### Search among crystals that contain tungsten for a set density

Task: find which of 12 crystals that contain tungsten has a density of 9.11 g/cm³, within 0.10 g/cm³. The density is calculated for one candidate at a time, with PET-OMat-S+D3(BJ) in UPET. The table lists the known mean atomic mass of each candidate.

```
candidate	mean atomic mass (u)
W4Se7S (Cm)	110.02
Au2WS4 (P-42m)	100.86
Al6WO12 (R-3)	28.30
WMo2Te2Se2S2 (P3m1)	94.78
WMoTe4 (Cm)	131.70
HfWO5 (I4mm)	63.19
W2Se3S (Pmn2_1)	106.11
W3MoTe4Se4 (Pm)	122.81
W3MoTe2Se6 (Pm)	114.71
WSeS (P3m1)	98.29
WMoO4 (Cm)	57.30
WMo2S6 (Cm)	63.12
```

Guide for the choice: among crystals that contain tungsten, a higher mean atomic mass has mostly come with a higher density in earlier results. The first run is on Al6WO12. It gives 5.11 g/cm³. Too low. We choose W4Se7S, with a higher mean atomic mass of 110.02 u. It gives 9.28 g/cm³. The last two results, on a straight line, point to a mean atomic mass of about 106.69 u. W2Se3S (106.11 u) is nearest and gives 9.07 g/cm³. The target was 9.11 g/cm³. This crystal meets it, so the search stops.